Calculations with PBE, run in SIESTA 5.4.2, are used here to find which of 10 crystals of four elements has a band gap of 1.47 eV, within a tolerance of 0.20 eV, testing one candidate at a time.

The mean atomic mass needs no new calculation, since it is known for every candidate. Here it is.

\begin{tabular}{lr}
\hline
candidate & mean atomic mass (u) \\
\hline
Ba2SrNb3O9 (P-3m1) & 52.33 \\
MnCo9PtRu (P3m1) & 73.46 \\
CaLaSn2O6 (R32) & 51.24 \\
Mg3ScGaO6 (R3m) & 25.78 \\
ZrHfNbN3 (P3m1) & 67.44 \\
NaLiB2O4 (I-4) & 14.44 \\
Al3GaAs3P (R3m) & 50.80 \\
Mg8ZnCdO10 (P2/m) & 26.61 \\
YScAl2O6 (P-3m1) & 28.38 \\
CsYZr2O6 (P4/mmm) & 50.03 \\
\hline
\end{tabular}

Previous results for crystals of four elements point to a pattern. Those with a higher mean atomic mass tend to have a smaller band gap, and this pattern steers the search. For CaLaSn2O6, tried first, the band gap is 0.00 eV. This is too low, so the next candidate should have a lower mean atomic mass: YScAl2O6, with 28.38 u. It gives 3.82 eV. Too high, so we move to a higher mean atomic mass. The choice is CsYZr2O6, whose mean atomic mass is 50.03 u, and its result is 2.50 eV. The result is above the target. Turning to a crystal with a higher mean atomic mass, we pick Al3GaAs3P (50.80 u) and get 1.39 eV. This result is within the tolerance, and so this crystal is the answer to the search.